**Search among crystals that contain cobalt for a target net spin moment per atom**

A crystal with a net spin moment per atom of 0.98 μB, to within 0.02 μB, is to be found among 8 crystals that contain cobalt. Each candidate is calculated in turn with r2SCAN+rVV10 in the unnamed plane-wave code. The geometries were taken from an earlier relaxation with PBEsol. For each candidate, the density of states near the Fermi level had already been calculated. These values are collected in the table below.

```
candidate,structure,DOS within 0.2 eV of the Fermi level (states/eV per atom)
Co2Ni2Cu,R-3m,0.895
MnFe4Co5,P2/m,0.861
AlCoCu2,R-3m,0.475
AlCoAg2,R-3m,0.485
La2Co3,Cmce,0.880
Co3Cu3Sn2,R3m,0.522
CoAgMo6,Pm-3,0.804
Co2Ni2PdPt,P3m1,1.006
```

Earlier results for crystals that contain cobalt show that those with a higher density of states near the Fermi level mostly have a larger net spin moment per atom. This was used to guide the choice of candidates.

The calculation for the first candidate, AlCoCu2, yields 0.45 μB. The last value lies below the target. Moving to a higher density of states near the Fermi level, Co3Cu3Sn2 (0.522 states/eV per atom) is calculated, and 0.57 μB is obtained. A crystal with a higher density of states near the Fermi level is required, as the last value is too low. CoAgMo6, whose density of states near the Fermi level is 0.804 states/eV per atom, yields 0.30 μB. With CoAgMo6, the search moves away from the target, contrary to the rule of thumb. The density of states near the Fermi level is therefore not decisive on its own. The search is continued. Since the value is too low, a candidate with a higher density of states near the Fermi level is chosen. Co2Ni2PdPt (1.006 states/eV per atom) gives 0.99 μB. The target 0.98 μB is thereby met, so this crystal was taken as the one looked for.